# Adjusting strain along [0001] under uniaxial stress to reach a target minimum direct gap for RbBe2BO3F2 (R32)

At which strain along [0001] under uniaxial stress does the minimum direct gap of RbBe2BO3F2 (R32) equal 6.245 eV, within 0.008 eV? PBEsol calculations in VASP 6.6.1 are used to answer this. Runs are available at -3, -2, -1 and 0 % and at no intermediate or further settings.

At 0 %, the first calculation gives 6.083 eV.
With the first run at the edge of the range giving too low a value, the search could only move in one direction. −2 % was therefore used next and gave 6.192 eV.
A linear estimate from the last two results gives about −3.0 %. The closest setting that can be used is −3 %, and it gives 6.246 eV.
This meets the target within the tolerance. The search stops here, with three runs made in total.